A search of crystals that contain arsenic for a specified maximum zone-centre phonon frequency without LO shift

Using PET-MAD-S 1.6+D3(BJ) in UPET 0.3.1, the maximum zone-centre phonon frequency without LO shift is calculated for one candidate after another, in order to find which of 13 crystals that contain arsenic reaches 188.9 cm⁻¹ within 30.0 cm⁻¹. The candidates are listed below together with their known mean atomic mass.

```
candidate	structure	mean atomic mass (u)
Al2Ga2InAs5	R3m	68
In10SbAsP8	Pm	80
Al2B4AsN5	Amm2	20
SrPbAsBr	Pmm2	112
AsP5	Cm	38
Ga3In3Sb2As4	Cm	91
Ga3SbAsP	P3m1	73
Ga3In2As5	C2	81
SbAsTe2Se	R3m	106
Al3GaSbAs3	R3m	62
ScAg2AsS4	P2/m	58
In4SbAs2P	Cm	95
GaB2AsN2	Cm	32
```

Among crystals that contain arsenic, the maximum zone-centre phonon frequency without LO shift has in earlier results mostly fallen as the mean atomic mass rises, and the search is guided accordingly. The search begins with In4SbAs2P. Its maximum zone-centre phonon frequency without LO shift is calculated to be 305.9 cm⁻¹. The result lies above the target. The next choice is therefore SbAsTe2Se, whose mean atomic mass of 106 u is higher. Its result is 205.2 cm⁻¹. The search is thus complete: this crystal meets the requirement within the tolerance.